Objective: find the pressure at which the mean nearest-neighbour distance of ZrTiW2Si4 (Pmm2) reaches 2.574 Å within 0.002 Å. Each run is a PET-OMat-S calculation in UPET 0.3.1. Runs are available only at the following settings: 0, 4, 8 and 16 GPa.

First run: setting 0 GPa, result 2.594 Å. As pressure usually brings the atoms closer together, a value that is too high indicates on which side to continue. The next run uses 4 GPa and yields 2.583 Å. Assuming a linear dependence between the last two runs gives 7.3 GPa. The closest setting available, 8 GPa, yields 2.573 Å. The tolerance is met. No further runs are made.